The target is a mean nearest-neighbour distance of 2.061 Å for La3TiAl2O9 (P4/mmm), with an accepted deviation of 0.001 Å. The required strain along [110] under uniaxial stress is found from a series of PBE calculations in VASP 6.6.1. No setting other than -2, -1, 0, +1 and +2 % can be used in a run.

The initial setting is +1 %, for which the calculation gives 2.072 Å. The next setting is 0 %, since the value so far is too high and stretching a crystal usually moves its atoms apart. The run with 0 % returns 2.070 Å.

Moving on in the same direction, a run at −1 % is made, giving 2.068 Å. To continue the change that moved the value toward the target, the next run is placed at −2 %. The result is 2.061 Å. The target is thereby met within the tolerance, so no further runs are made.